Among 10 crystals of three elements, we are looking for a maximum zone-centre phonon frequency without LO shift of 659 cm⁻¹, within 20 cm⁻¹, calculating one candidate after another with PET-OMat-S in UPET.

From previous calculations we know the mean nearest-neighbour distance for every candidate. Here they are:

| candidate | structure | mean nearest-neighbour distance (Å) |
|---|---|---|
| TlGeI3 | R3m | 2.9101 |
| Co2IrSi6 | Immm | 2.3499 |
| Zn3SnS4 | P4/mmm | 2.5084 |
| Rb3CoF6 | I4/mmm | 2.1368 |
| GdHgPb | P6_3/mmc | 3.1520 |
| BiSbO4 | P-4m2 | 2.1975 |
| CoNiPt | I4mm | 2.5232 |
| TaNbMo2 | C2/m | 2.7741 |
| Al2Cu2Pt | R3m | 2.5826 |
| LaGdAu4 | F-43m | 3.0302 |

For crystals of three elements, past results suggest that a lower maximum zone-centre phonon frequency without LO shift usually comes with a larger mean nearest-neighbour distance. We pick candidates with that in mind.

1. Our first calculation, for Zn3SnS4, gives 282 cm⁻¹.
2. That is too low, so we moved to a crystal with a smaller mean nearest-neighbour distance: BiSbO4, at 2.1975 Å. It gives 540 cm⁻¹.
3. Since we fell short, the next candidate is Rb3CoF6, whose mean nearest-neighbour distance is smaller at 2.1368 Å. It comes out at 724 cm⁻¹.

We are stopping the search at this point. Based on what we have computed and on the rule we followed, the wanted mean nearest-neighbour distance lies somewhere between 2.1368 Å and 2.1975 Å. None of the candidates still untried sits in that interval. For the record, Rb3CoF6's value of 724 cm⁻¹ was the closest we got.